I look for the biaxial strain in the (0001) plane at which the mean nearest-neighbour distance of Zn2TeSe (P3m1) comes to 2.531 Å, within 0.001 Å, using Stillinger-Weber in LAMMPS 22 Jul 2025. I can give results for 0, +1, +2 and +3 % only, since these are the settings at which runs are possible.

My first run is at 0 % and yields 2.510 Å. The value so far is too low. Since stretching a crystal usually moves its atoms apart, I moved to +2 %, which gave 2.524 Å. Drawing a straight line through the last two results, I expect the target at about +3.0 %. At +3 %, the nearest setting, I get 2.531 Å. This falls within the tolerance, so I ended the search.

For reference, here are all of these runs in the order in which I carried them out.

```
strain (%),mean nearest-neighbour distance (Å)
0,2.510
2,2.524
3,2.531
```